Screening crystals of space group P2_1/c by mean nearest-neighbour distance

Among 10 crystals of space group P2_1/c, I looked for one with a mean nearest-neighbour distance of 1.854 Å, within 0.040 Å, calculating the mean nearest-neighbour distance with SevenNet-0+D3(BJ) in SevenNet 0.13.0 for one candidate at a time.

The table below lists the mean atomic mass of each candidate, which was known beforehand:

| candidate | mean atomic mass (u) |
|---|---|
| ZrTiPb2O6 | 65 |
| H4C5 | 7 |
| YTaO4 | 56 |
| LaAgTeS | 102 |
| BiBr3 | 112 |
| ZnP2 | 42 |
| ZrHfO4 | 56 |
| ScAl2InO6 | 31 |
| LuScAl2O6 | 37 |
| SiGeO4 | 27 |

In earlier results for crystals of space group P2_1/c, the mean atomic masses and mean nearest-neighbour distances mostly rise together, a higher mean atomic mass going with a larger mean nearest-neighbour distance. I used this when choosing among the candidates.

For ZrHfO4, the first candidate, the result was 2.091 Å.

As the value was too high, I moved to ZnP2, whose mean atomic mass of 42 u is lower. It gave 2.230 Å.

With ZnP2 the result moved the wrong way, contrary to expectation from the mean atomic mass. Other factors evidently play a part, and I carried on with the search. To bring the value down, the next crystal needed a lower mean atomic mass. I took H4C5, with 7 u, and the result was 1.126 Å.

A linear estimate from the last two results gives a mean atomic mass of about 30 u. The closest remaining candidate is ScAl2InO6, with 31 u, which gave 1.841 Å.

This is the crystal sought. The search took four runs in total.